I looked for a crystal among 12 crystals that contain indium whose maximum instantaneous d-shell moment is 1.51 μB to within 0.10 μB, computing one at a time with PBEsol+DMFT in w2dynamics 1.1.5 on the bands of Quantum ESPRESSO 7.5. All structures had been relaxed with PBEsol before these runs. The DMFT results are for the paramagnetic state at 600 K. The maximum lasting d-shell moment of every candidate is already known from previous calculations:

| candidate | structure | max. lasting moment of a d shell (μB) |
|---|---|---|
| MnIn2AgSe4 | I-42m | 4.191 |
| Co3InN | Pm-3m | 0.508 |
| MnIn2AgSeS3 | Cm | 4.126 |
| Ti3In | Pm-3n | 0.254 |
| InFe6Si | R-3m | 2.290 |
| InNi3 | P6_3/mmc | 0.177 |
| InNi3N | Pm-3m | 0.013 |
| TiIn3C3 | P6_3/mmc | 0.277 |
| MnGaInTe4 | I-4 | 4.760 |
| InCo4Sn2Sb | I4/mmm | 0.202 |
| MnInCu4 | P6_3mc | 3.677 |
| In2Fe4Co | R-3m | 2.161 |

Earlier results for crystals that contain indium show that a larger maximum lasting d-shell moment mostly goes with a larger maximum instantaneous d-shell moment, which guides the choice here. I started with InNi3N. Its maximum instantaneous d-shell moment comes out as 1.01 μB. Too low. A larger maximum lasting d-shell moment should help, so the next candidate is Co3InN, with a maximum lasting d-shell moment of 0.508 μB. It gives 1.48 μB. It matches 1.51 μB, which ends the search after two runs.